A crystal with a chosen maximum zone-centre phonon frequency without LO shift among crystals of two elements

The task in this entry is to find, among 15 crystals of two elements, one whose maximum zone-centre phonon frequency without LO shift is 184.16 cm⁻¹ within 20.00 cm⁻¹. Each candidate is calculated separately with PBEsol in the unnamed code.

I list the volume per atom of each candidate as found in earlier calculations.

| candidate | structure | volume per atom (Å³) |
|---|---|---|
| ZnTe | zinc blende | 27.9 |
| NbAl5 | P-3m1 | 16.6 |
| Ta2C | CdI2 type | 13.6 |
| Si4Ge | C2/m | 20.5 |
| Au3Pt2 | R-3m | 16.1 |
| BaIn2 | P4/nmm | 33.2 |
| Ru8W | I4/mmm | 13.6 |
| TiCu3 | Cu3Au type | 12.8 |
| In2O3 | Ia-3 | 13.1 |
| Hf3Ag | Cu3Au type | 19.9 |
| AgMo3 | Cmmm | 15.6 |
| NbMo3 | Immm | 15.8 |
| CeO2 | rutile | 15.5 |
| Zr3N4 | Fd-3m | 13.4 |
| ScTi5 | P-62m | 17.6 |

Earlier results for crystals of two elements show that those with a larger volume per atom mostly have a lower maximum zone-centre phonon frequency without LO shift, and I use this to guide the choice. Beginning with AgMo3, I get 253.84 cm⁻¹. Too high. I therefore pick NbAl5, whose volume per atom is larger at 16.6 Å³, and obtain 362.40 cm⁻¹. With NbAl5 the value moved the wrong way, which shows that volume per atom is not the only factor. I carry on. To bring the value down I take Si4Ge, whose volume per atom of 20.5 Å³ is larger. It yields 496.19 cm⁻¹. The result for Si4Ge moved away from the target, against the rule of thumb, so volume per atom is not all that counts. I continue the search. Since the result lies above the target, I choose a candidate with a larger volume per atom. It is ZnTe (27.9 Å³), and the result is 181.13 cm⁻¹. So this is the crystal the search was meant to find.